Setting pressure so that SrF2 (fluorite) has the wanted mean nearest-neighbour distance

Which pressure gives SrF2 (fluorite) a mean nearest-neighbour distance of 2.4705 Å, within 0.0040 Å? Each run is a PBE calculation in Quantum ESPRESSO 7.5. Calculations can be done at 0, 2, 4, 6 and 8 GPa only.

Run 1 at 0 GPa yields 2.5361 Å. The value so far is too high. Since pressure usually brings the atoms closer together, the next setting is 2 GPa, which gives 2.5117 Å. Drawing a straight line through the last two results gives about 5.4 GPa. 6 GPa is the nearest setting and yields 2.4712 Å. This is within the tolerance, so the search ends.